## Reaching a chosen band gap in PbSb2O6 (P-31m) by adjusting the pressure

The target is a band gap of 1.863 eV (within 0.004 eV) for PbSb2O6 (P-31m). Calculations with PBEsol in FLEUR locate the required pressure. Before the present calculations, each structure was relaxed with PBE. The accessible settings are limited to 0, 1.5, 3, 4.5 and 6 GPa.

Starting from 6 GPa, the result is 1.837 eV. Here the first setting, taken from one end of the range, gave too low a result. Consequently, the search moves to 4.5 GPa, which gives 1.860 eV. The result agrees with the target of 1.863 eV within the tolerance, and the search is complete.